## Searching films that contain lutetium for a chosen density of states near the Fermi level

Which of 13 films that contain lutetium has a density of states near the Fermi level of 1.5 states/eV per atom, within 0.1 states/eV per atom? To answer this, we calculate the density of states near the Fermi level with PBE in GPAW 26.7.0, one candidate at a time.

We begin with what is already known. Earlier calculations provide the mean nearest-neighbour distance for every candidate, and these values are collected here.

| candidate | crystal structure | film | mean nearest-neighbour distance (Å) |
|---|---|---|---|
| LuHf(0001) | – | 11 Å, Hf at the surface | 3.14 |
| LuZrSb(100) | I4/mmm | 4.3 Å | 3.03 |
| Lu2Al2InAs(010) | Amm2 | 8.4 Å | 2.77 |
| LuY(0001) | – | 11 Å, Y at the surface | 3.43 |
| LuGa3(111) | Cu3Au type | 4.9 Å | 2.72 |
| LuYC(11-20) | – | 7 Å, Lu at the surface | 2.27 |
| LuInAu2(110) | Heusler | 4.9 Å | 2.93 |
| Li2LuIn(110) | Heusler | 7.2 Å | 2.86 |
| LuScSb2(001) | – | 12 Å, Lu at the surface | 2.95 |
| LuAuSn(110) | – | 7 Å, Au at the surface | 2.87 |
| Lu3AuHg2Sn3(110) | – | 7 Å, Hg at the surface | 2.90 |
| LuPtBi(110) | half-Heusler | 7.1 Å | 2.83 |
| LuSc(0001) | – | 11 Å, Sc at the surface | 3.24 |

In earlier results for films that contain lutetium, the mean nearest-neighbour distance and the density of states near the Fermi level have mostly risen together, so that a larger mean nearest-neighbour distance usually means a higher density of states near the Fermi level. We follow this pattern when choosing the next candidate.

We begin with Lu2Al2InAs(010). Its density of states near the Fermi level comes out as 0.3 states/eV per atom. That is too low, so the next candidate should have a larger mean nearest-neighbour distance: LuHf(0001), at 3.14 Å. It gives 2.1 states/eV per atom. A straight line through the last two results puts the target at a mean nearest-neighbour distance of about 3.02 Å. Of the remaining candidates, LuZrSb(100) comes nearest, with 3.03 Å, and gives 1.5 states/eV per atom. This crystal therefore meets the target, and the search stops after three runs.